What we set out to find was the strain along [001] under uniaxial stress that brought the uniaxial stress of Bi4AsIO4 (C2/m) to 1.1 GPa within 0.1 GPa, using r2SCAN calculations in the unnamed plane-wave code. Only the settings -1.5, -0.75, +0.75 and +1.5 % are admissible for the calculations.

We started at −0.75 % and got −0.6 GPa. At this point the value was too low. We knew that more stretching needs more tensile stress, so we moved to +0.75 %, which gave 0.6 GPa. We drew a straight line through the last two points, which hit the target near +1.38 %. We ran at +1.5 %, the closest setting we had, and got 1.1 GPa. So we had hit the target within the tolerance and stopped.